Using CP2K with PBE, we calculate the effective electron mass of 9 crystals of three elements one at a time, until one reaches 0.18 mₑ within 0.02 mₑ. From earlier calculations, the band gap of each candidate is already known. The values are listed below.

```
candidate	band gap (eV)
Sc3InN4 (P-6m2)	1.193
MgZnO2 (P-4m2)	1.716
SnPb4Te5 (I4/mmm)	0.564
Zn4SnS5 (R3m)	1.427
Sc2GaN3 (Cm)	1.733
Cd2TeS (P-4m2)	0.404
Li4NCl (R-3m)	1.880
BaCaF4 (R-3m)	6.419
SiCO4 (I-4)	7.818
```

To choose among the candidates, we use a trend seen in earlier results for crystals of three elements: those with a larger band gap mostly show a larger effective electron mass.

The first candidate is Cd2TeS, and its effective electron mass comes out as 0.06 mₑ.

That lies below the target, so we look for a larger band gap. The choice is Zn4SnS5, whose band gap is 1.427 eV, and the result is 0.18 mₑ.

This crystal is the one we were looking for, so the search ends here.